Candidates are drawn from 12 crystals that contain aluminium, and for each in turn the shear modulus is calculated with PET-OMAD-S in UPET 0.3.1. The aim is a value of 40.37 GPa, within 2.00 GPa.

The table below lists the mean nearest-neighbour distance for each candidate, taken from earlier calculations.

\begin{tabular}{lrr}
\hline
candidate & structure & mean nearest-neighbour distance (Å) \\
\hline
Al4Ga4Sb6PN & I-42m & 2.4421 \\
AlAgS2 & P3m1 & 2.3979 \\
AlInCdSe4 & I-4 & 2.4711 \\
Al3Ga3In2As6N2 & C2 & 2.2103 \\
BaSrAl8 & P4/mmm & 2.8051 \\
Al3GaInAs5 & Imm2 & 2.4787 \\
AlW2N3 & P3m1 & 1.9150 \\
Al2B4Sb2AsP3 & Cm & 2.1093 \\
AlAgAu & R3m & 2.6507 \\
Al6AsP5 & Cm & 2.3737 \\
Al2Cu & antifluorite & 2.4803 \\
Al4CuIr & I422 & 2.5493 \\
\hline
\end{tabular}

In earlier results for crystals that contain aluminium, those with a larger mean nearest-neighbour distance have mostly shown a lower shear modulus. The search makes use of this.

1. Starting with BaSrAl8, one obtains 20.03 GPa.
2. With the result below the target, Al4CuIr follows, having a mean nearest-neighbour distance of 2.5493 Å, which is smaller. Its result is 16.42 GPa.
3. The value for Al4CuIr departs from the target rather than approaching it, so the mean nearest-neighbour distance is only a partial guide. With the result below the target, Al3Ga3In2As6N2 follows, having a mean nearest-neighbour distance of 2.2103 Å, which is smaller. Its result is 38.80 GPa.

This crystal meets the target within the tolerance and is the one sought, found after three runs.